**Which of the crystals with the cubic perovskite structure meets a set elastic constant C11**

Among 14 crystals with the cubic perovskite structure, we look for an elastic constant C11 of 293.70 GPa within 10.00 GPa. Candidates are run one after another with PBE in VASP. The table below lists the mean nearest-neighbour distance for each candidate, as known from earlier calculations.

| candidate | mean nearest-neighbour distance (Å) |
|---|---|
| CsCdCl3 | 2.88 |
| TiBiO3 | 2.15 |
| RbMnF3 | 2.33 |
| RbHgCl3 | 2.90 |
| CsPbI3 | 3.47 |
| AlRuO3 | 2.01 |
| CrPbO3 | 2.10 |
| RbCdCl3 | 2.86 |
| GeSiO3 | 1.95 |
| LiCdF3 | 2.39 |
| MnTlF3 | 2.33 |
| MoPbO3 | 2.18 |
| TaZnO3 | 2.16 |
| KCdCl3 | 2.85 |

Earlier results for crystals with the cubic perovskite structure show that those with a larger mean nearest-neighbour distance mostly have a lower elastic constant C11. This guides the choice of candidates. First up is TiBiO3: 272.07 GPa. Since the result falls short, the next pick has a smaller mean nearest-neighbour distance: CrPbO3 at 2.10 Å, yielding 197.34 GPa. Contrary to the rule of thumb, CrPbO3 moved further from the target. Mean nearest-neighbour distance alone does not decide the outcome, and we carry on. Since the result falls short, the next pick has a smaller mean nearest-neighbour distance: GeSiO3 at 1.95 Å, yielding 317.51 GPa. The linear estimate from the last two results is a mean nearest-neighbour distance of about 1.98 Å. AlRuO3, with 2.01 Å, is nearest among those left and gives 298.91 GPa. Here the search ends, since this is the crystal that was looked for.